At which biaxial strain in the (100) plane does the density of BaBiO3 (C2/m) reach 7.921 g/cm³, to within 0.020 g/cm³? Calculations with r2SCAN+D4 in VASP answer the question. The available runs cover 0, +1, +2 and +3 % and nothing in between.

The first run, at +3 %, gives 7.601 g/cm³. It is known that stretching a crystal usually lowers its density. With the current value too low, the search moves to +2 % and obtains 7.708 g/cm³. The last two results, joined by a straight line, suggest about 0.0 %. At 0 %, the nearest setting on offer, the value is 7.923 g/cm³. This result falls inside the tolerance, and the search stops here.